# A target density among crystals that contain palladium

Which of the 16 crystals that contain palladium has a density of 7.23 g/cm³, within 0.10 g/cm³, is found by calculating candidates in turn with PBE+D3(BJ) in VASP. For each candidate, the mean atomic mass is already available:

```json
[
  {"candidate": "Ta2PdS6", "structure": "C2/m", "mean atomic mass (u)": 73.4},
  {"candidate": "PdAsSe", "structure": "Immm", "mean atomic mass (u)": 86.8},
  {"candidate": "PdTeSe", "structure": "P3m1", "mean atomic mass (u)": 104.3},
  {"candidate": "AlPd3Bi2Br2", "structure": "I-4m2", "mean atomic mass (u)": 115.5},
  {"candidate": "Ta2PdSe4S2", "structure": "Cm", "mean atomic mass (u)": 94.3},
  {"candidate": "PdS2", "structure": "P6_3/mmc", "mean atomic mass (u)": 56.8},
  {"candidate": "PdSO", "structure": "R3m", "mean atomic mass (u)": 51.5},
  {"candidate": "PdBr2", "structure": "C2/c", "mean atomic mass (u)": 88.7},
  {"candidate": "Ti2AlPd3Cl2", "structure": "I-4m2", "mean atomic mass (u)": 64.1},
  {"candidate": "Ta2PdTeSeS4", "structure": "Cm", "mean atomic mass (u)": 89.2},
  {"candidate": "Pd2SnTe4Se2", "structure": "P3m1", "mean atomic mass (u)": 111.1},
  {"candidate": "Pd2Te2SeS", "structure": "P3m1", "mean atomic mass (u)": 96.5},
  {"candidate": "Ta2PdSe3S3", "structure": "Cm", "mean atomic mass (u)": 89.0},
  {"candidate": "PdPbBi", "structure": "I4mm", "mean atomic mass (u)": 174.2},
  {"candidate": "TaNbPdSe6", "structure": "Cm", "mean atomic mass (u)": 94.9},
  {"candidate": "TiPdMoS6", "structure": "Cm", "mean atomic mass (u)": 49.2}
]
```

Within crystals that contain palladium, earlier results show that candidates with a higher mean atomic mass mostly have a higher density. The next candidate is chosen accordingly.

For TaNbPdSe6, the first candidate, the calculated density is 7.43 g/cm³.

Too high, so a lower mean atomic mass is chosen: Ta2PdTeSeS4, at 89.2 u. Result: 7.30 g/cm³.

The result is within the tolerance, so this is the crystal that was looked for.